## W2TeSe2S (P3m1): adjusting biaxial strain in the (0001) plane to obtain a required volume per atom

This brief records a search for the biaxial strain in the (0001) plane that brings the volume per atom of W2TeSe2S (P3m1) to 20.69 Å³, to within 0.04 Å³, using HSE06+D3 as implemented in VASP 6.6.1. The admissible settings are limited to -0.8, 0, +0.8 and +1.6 %.

Starting at +1.6 %, the value obtained is 21.21 Å³. At this stage the result is too high. It is known that stretching a crystal usually gives it more volume. The search therefore moves to +0.8 %, where the value is 20.94 Å³. The straight line through the previous two results meets the target at about +0.06 %. Taking the nearest available setting, 0 %, the value obtained is 20.67 Å³. The value is sufficiently close to the target of 20.69 Å³, and the search is complete after three runs.